The aim is to find, among 14 crystals that contain magnesium, a crystal whose minimum direct gap is 1.805 eV to within 0.100 eV. Candidates are calculated one after another using LAK in VASP. Prior to these calculations, all structures were relaxed using r2SCAN. The candidates and their mean atomic mass, which is already known, are given below.

| candidate | structure | mean atomic mass (u) |
|---|---|---|
| BaMgSn2O6 | P4/mmm | 50 |
| Mg2ZnO3 | P6_3mc | 27 |
| MgHg3S4 | Pm | 94 |
| La2MgSiO6 | P4/mmm | 43 |
| Mg2ZnCd2HgTe6 | C2 | 109 |
| Mg3Sc2Al3InO12 | Cm | 26 |
| Ba2MgGe2O7 | P-42_1m | 46 |
| MgZnSe2 | Cm | 62 |
| MgZnCd2Se4 | R3m | 79 |
| La2MgTiO6 | P4/mmm | 45 |
| Mg3Zn3SeS5 | P3m1 | 42 |
| Mg2Ge | antifluorite | 40 |
| MgCd2Te2Se | Cm | 97 |
| Mg3Hf2O7 | Cmc2_1 | 45 |

Among crystals that contain magnesium, a higher mean atomic mass has in earlier results mostly gone together with a smaller minimum direct gap. The search makes use of this tendency. The first candidate is La2MgSiO6, with a minimum direct gap of 3.861 eV. The last value being too high, MgZnCd2Se4 follows, with a higher mean atomic mass of 79 u. It returns 1.839 eV. Since the value is sufficiently close to the target of 1.805 eV, this is the crystal that was being looked for. The search required two runs.